## How the pressure was adjusted to set the density of ZnS (R3m)

For ZnS (R3m), we looked for the pressure at which the density was 4.28 g/cm³, give or take 0.02 g/cm³. We ran PBEsol in the unnamed code at one setting after another. We could only run calculations at 0, 0.3, 0.7, 1.5, 3 and 7.5 GPa, so we limited the search to these settings.

As a starting point we chose 0 GPa. The result was 4.21 g/cm³. We were too low at this stage. Since pressure raises the density, we moved to 1.5 GPa, on the side that should correct this. That run gave 4.29 g/cm³. That met the target: at 1.5 GPa the value was 4.29 g/cm³. We needed two runs in total to reach 4.28 g/cm³.